## The pressure at which CuO (rock salt) has the wanted volume per atom

The question is which pressure gives CuO (rock salt) a volume per atom of 8.834 Å³, to within 0.030 Å³. I answered it with PBEsol calculations in the unnamed plane-wave code. Runs are only available at 0, 4, 8, 12 and 16 GPa.

A first run at 12 GPa gives 8.636 Å³. Pressure lowers the volume per atom. With the current value too low, that points to 8 GPa, and the run there gives 8.775 Å³.

Correct direction, too small a step. Next run at 4 GPa: 8.928 Å³. So the search ends without a match. Between neighbouring settings 4 GPa and 8 GPa the result passes 8.834 Å³, but neither is close enough. Best is 8 GPa, giving 8.775 Å³. Interpolating linearly, 8.834 Å³ would be reached at about 6.5 GPa.

All runs, in the order they were made:

| pressure (GPa) | volume per atom (Å³) |
|---|---|
| 12 | 8.636 |
| 8 | 8.775 |
| 4 | 8.928 |